At which biaxial strain in the (010) plane does the volume per atom of MgSiN2 (Pna2_1) reach 11.023 Å³, within 0.020 Å³? Calculations with PET-OMat-S in UPET answer this. Calculations can be run at -1.2, 0, +1.2 and +2.4 % only.

First run at 0 %: 10.854 Å³. So far the result is too low, and because stretching a crystal usually gives it more volume, the search moves to +1.2 %: 11.015 Å³. This meets the target within the tolerance. The search ends after two runs.